This search goes through 16 crystals of space group I-4m2 looking for a minimum direct gap of 1.86 eV, within 0.10 eV. We run PBEsol in VASP on one candidate at a time. The table below collects the mean nearest-neighbour distance of each candidate, taken from earlier calculations.

| candidate | mean nearest-neighbour distance (Å) |
|---|---|
| Ga2InAs2P | 2.4508 |
| Al2H2C | 1.8084 |
| NaLaTa2O7 | 2.0334 |
| Cd5TeSe4 | 2.6596 |
| LiCr4BiO8 | 2.0072 |
| B3PN2 | 1.6694 |
| ScAlIn2N4 | 2.1401 |
| Cd7Se2S5 | 2.5454 |
| Al3Sb2P | 2.5397 |
| AlIn2Sb2P | 2.6280 |
| Ti2CO2 | 1.8727 |
| Zn3TeS2 | 2.3912 |
| HfBN2Cl | 1.7818 |
| LaLuV2O8 | 1.8173 |
| TiSi2C3 | 1.9151 |
| Si2GeSnO8 | 1.6969 |

Previous calculations on crystals of space group I-4m2 show a pattern: where the mean nearest-neighbour distance is larger, the minimum direct gap is mostly smaller. This steers our choice. Starting with AlIn2Sb2P, we get a minimum direct gap of 0.20 eV. That is too low, so we moved to a crystal with a smaller mean nearest-neighbour distance: LiCr4BiO8, at 2.0072 Å. It gives 1.23 eV. Since we fell short, the next candidate is Al2H2C, whose mean nearest-neighbour distance is smaller at 1.8084 Å. It comes out at 1.85 eV. So this is the crystal we were looking for, and the search ends after three runs.